The question is which of 11 crystals of space group R3m has a band gap of 3.72 eV, within 0.10 eV. The band gap is calculated for one candidate at a time with G0W0@PBE in ABINIT 10.8.3. The geometries were not optimized with the present method. They had been relaxed with PBE in advance.

For all candidates, the mean atomic mass is available beforehand, as listed below.

| candidate | mean atomic mass (u) |
|---|---|
| SrHfO3 | 63 |
| KBrO3 | 33 |
| LiNO3 | 14 |
| CaTiO3 | 27 |
| SrTiO3 | 37 |
| KNO3 | 20 |
| NaNO3 | 17 |
| NaNbO3 | 33 |
| AgNO3 | 34 |
| KNbO3 | 36 |
| CsGeI3 | 117 |

Earlier results show a trend for crystals of space group R3m: those with a higher mean atomic mass mostly have a smaller band gap. Candidates are chosen with this in mind.

For NaNbO3, the first candidate, the result is 3.86 eV.

Because the result lies above the target, the choice falls on a crystal with a higher mean atomic mass, namely KNbO3 (36 u). The calculated value is 3.84 eV.

To bring the result down, a candidate with a higher mean atomic mass is needed. The next calculation is for SrTiO3, with a mean atomic mass of 37 u, and gives 3.72 eV.

This satisfies the tolerance, so the crystal is the one sought. The search required three runs in total.